### Finding the biaxial strain in the (0001) plane that gives BaZrNi10 (P6/mmm) a chosen in-plane stress

The aim is an in-plane stress of -5.427 GPa for BaZrNi10 (P6/mmm), within 0.500 GPa, and the setting to vary is the biaxial strain in the (0001) plane. Each run is a PBE calculation in VASP. The runs I have available cover -2, -1, +1 and +2 % and nothing in between.

I begin at -1 %, which gives -2.659 GPa.

So far the result is too high, and I know that more stretching needs more tensile stress. That points me to -2 %. It gives -5.607 GPa.

So the target is met at -2 %, with -5.607 GPa, after two runs.